## Search over strain along [111] under uniaxial stress for a chosen uniaxial stress of C (diamond)

This search determined the strain along [111] under uniaxial stress at which the uniaxial stress of C (diamond) equalled -13.9 GPa within 3.0 GPa, using MACE-MPA-0 in MACE. The runs were restricted to the following settings: -2.4, -1.2, +1.2 and +2.4 %.

Starting at +2.4 %, the calculation returned 23.3 GPa. -1.2 % was tried next and gave -13.0 GPa. It had been chosen because the value was too high and because more stretching needs more tensile stress. This met the tolerance, and the search stopped after two runs.